# Pressure required for a given band gap of Se2C (rutile)

Calculations with HSEsol in VASP 6.6.1 are used to find the pressure that brings the band gap of Se2C (rutile) to 2.29 eV within 0.07 eV. Structural relaxation was carried out in advance with r2SCAN+rVV10, not with the method used for the values reported here. Calculations are available only at the following settings: 0, 1.5, 3, 4.5 and 6 GPa.

A first calculation at 0 GPa yields 2.91 eV.

The first run used the setting at one end of the available range, and its result was too high. Only settings on one side therefore remain, and the next run uses 3 GPa. It gives 1.93 eV.

From a straight line through the previous two points, the target should be reached at roughly 1.9 GPa. The next run, at 1.5 GPa, gives 2.29 eV.

The result is close enough to the target, and the search stops after three runs.

For reference, the complete set of runs is tabulated below in the sequence in which they were carried out.

| pressure (GPa) | band gap (eV) |
|---|---|
| 0 | 2.91 |
| 3 | 1.93 |
| 1.5 | 2.29 |